The question is which of 12 crystals of four elements has a mean nearest-neighbour distance of 2.8187 Å, within 0.0400 Å. Candidates were calculated one after another with SevenNet-l3i5 using SevenNet. Each candidate's mean atomic mass, known beforehand, is shown below.

| candidate | structure | mean atomic mass (u) |
|---|---|---|
| NaScTi2O6 | P4/mmm | 25.97 |
| In3Ni2Cu3Pd4 | P3m1 | 89.85 |
| AlGa5PN5 | Cm | 39.72 |
| LuAlSi2O7 | C2/c | 33.65 |
| NbAlMoC | P-6m2 | 56.96 |
| YTiAl2O6 | P4/mmm | 28.67 |
| Ca3Al2GaSb | Imm2 | 52.24 |
| FeNiPdPt | Pmmm | 104.01 |
| MgZn2CdS4 | P3m1 | 49.46 |
| Ti2VWO8 | Cmmm | 38.21 |
| BaSn2PbSe6 | P4/mmm | 105.58 |
| MgZnSi2O6 | P2/m | 24.18 |

The selection was guided by earlier results for crystals of four elements, in which a higher mean atomic mass is mostly accompanied by a larger mean nearest-neighbour distance. The calculation for Ti2VWO8, taken first, gave 1.9654 Å. A crystal with a higher mean atomic mass was needed after this low value, and FeNiPdPt, at 104.01 u, was calculated, giving 2.6580 Å. As the value fell short of the target, BaSn2PbSe6, whose mean atomic mass is higher at 105.58 u, was calculated next and gave 2.8419 Å. This crystal is thus the one that was looked for, and no further candidates were calculated.